The task is to find the strain along [0001] under uniaxial stress that brings the density of Hf3TiW8 (R3m) to 15.972 g/cm³, within 0.010 g/cm³, with PBEsol calculations in SIESTA 5.4.2. Calculations are available only at -1.6, -0.8, 0, +0.8 and +1.6 %.

The first run, at 0 %, gives 16.020 g/cm³. It is known that stretching a crystal usually lowers its density. As the current value is too high, the next run uses +0.8 % and gives 15.969 g/cm³. This falls within the tolerance, which concludes the search. Interpolation between the runs puts exactly 15.972 g/cm³ at about +0.753 %.